Suppose we want the lattice parameter c of TiMo2 (Fmmm) to be 13.569 Å, give or take 0.010 Å. What share of Ti replaced by Zr is needed? Calculations with PET-MAD-S 1.6, using UPET 0.3.1, will tell us. You cannot pick any setting you like, though. A run can be carried out at 0, 8.33, 12.5 and 25 % only.

Our first calculation is at 12.5 %. The result is 13.461 Å. We are below the target, and we cannot tell from one result which way to go. A run at 0 % gives 13.344 Å.

A linear estimate from the last two runs points to about 24.0 %. The nearest setting we can use is 25 %, and it gives 13.566 Å. The result is close enough to the target value of 13.569 Å, so no further runs are needed.